### Finding the pressure that gives MoSi2 (I4/mmm) the wanted density

This part looks for the pressure that gives MoSi2 (I4/mmm) a density of 6.296 g/cm³, within 0.020 g/cm³. All runs use PET-OMat-S in UPET. The workflow supports runs at 0, 3, 6 and 12 GPa and at no other settings.

To begin with, we calculate at 0 GPa and get 6.208 g/cm³. With the value too low at this point, the physics helps: pressure raises the density. Following that, the next setting is 3 GPa, which gave 6.298 g/cm³. This meets the target of 6.296 g/cm³ within the tolerance, so no further runs are needed. Between the runs, an interpolation puts exactly 6.296 g/cm³ at roughly 2.93 GPa.